**Tuning the lattice parameter a of ThPd3 (P6_3/mmc) by share of Th replaced by Hf**

Goal: find the share of Th replaced by Hf that brings the lattice parameter a of ThPd3 (P6_3/mmc) to 5.82 Å within 0.01 Å, using r2SCAN calculations in the unnamed plane-wave code. Only the following settings can be run: 0, 25, 50, 75 and 100 %.

A first calculation at 75 % yields 5.68 Å.

The value is below the target. With only one point I cannot tell which way to move, so I ran a second calculation at 25 %, which gives 5.82 Å. This value is acceptable, and I stopped the search.